Finding a crystal with a set minimum direct gap among crystals that contain selenium

The question for this entry: which of 8 crystals that contain selenium has a minimum direct gap of 3.08 eV, within 0.10 eV? We calculate the minimum direct gap with MS2 in VASP 6.6.1, one candidate at a time. Before these calculations, all structures had been relaxed with r2SCAN.

For every candidate we already know the mean atomic mass. It is listed below.

```
candidate	mean atomic mass (u)
La2Mn2Se2O3 (I4/mmm)	66.0
SiPb2Se4 (P2_1/c)	108.3
MgCdSeS (P3m1)	61.9
CaSe (rock salt)	59.5
Nb2Pd3Se8 (Pbam)	87.4
InAgSe2 (I-42d)	95.2
Pb5Te2Se3 (R-3m)	152.8
Mg2ZnSe2S (Cmc2_1)	50.7
```

Among crystals that contain selenium, a higher mean atomic mass mostly goes with a smaller minimum direct gap, according to earlier results. This tells us where to look first. Our first calculation is for InAgSe2: 0.24 eV. That is too low, so next we take a crystal with a lower mean atomic mass: Mg2ZnSe2S, whose mean atomic mass is 50.7 u. It gives 3.09 eV. This is close enough to the target of 3.08 eV, and the search ends with this crystal after two runs.